# The biaxial strain in the (110) plane at which BeTe (zinc blende) reaches a chosen volume per atom

Using SCAN in VASP, we calculate the volume per atom of BeTe (zinc blende) at several values of the biaxial strain in the (110) plane until it reaches 22.816 Å³, within 0.070 Å³. Calculations are available only at 0, +1.2, +2.4 and +3.6 %, so the answer has to be chosen from among these settings.

The search opens with a run at 0 %, which gives 22.432 Å³. The result up to now is too low. It is known that stretching a crystal usually gives it more volume, so the setting should be changed in that sense, and we therefore try +1.2 %, obtaining 22.857 Å³. This meets the target of 22.816 Å³ within the tolerance, which ends the search. An interpolation between the runs puts exactly 22.816 Å³ at roughly +1.08 %.